For Al3InO6 (R3), which biaxial strain in the (10-10) plane brings the minimum direct gap to 3.65 eV, within 0.01 eV? We calculate it with PBEsol, using GPAW 26.7.0. Only -0.75, 0, +0.75 and +1.5 % are possible settings for a run here.

The first run, at 0 %, gives 3.73 eV. Too high, and with a single point the direction is unclear. A second run at +0.75 % gives 3.65 eV. That is within the tolerance, so the search stops here.